Calculations with tblite, using GFN1-xTB, are employed to determine the biaxial strain in the (10-10) plane at which the volume per atom of Ru (hcp) equals 13.737 Å³ to within 0.020 Å³. Calculations are, however, available only at -2.4, -1.6, -0.8 and 0 %, so the answer must be drawn from these settings alone.

We begin at 0 %, which gives 14.071 Å³. It is known that stretching a crystal usually gives it more volume. As the result obtained so far is too high, the search moves accordingly to -1.6 %, where the value is 13.750 Å³. As this is within the tolerance of the target, the search is complete, having required two runs in all.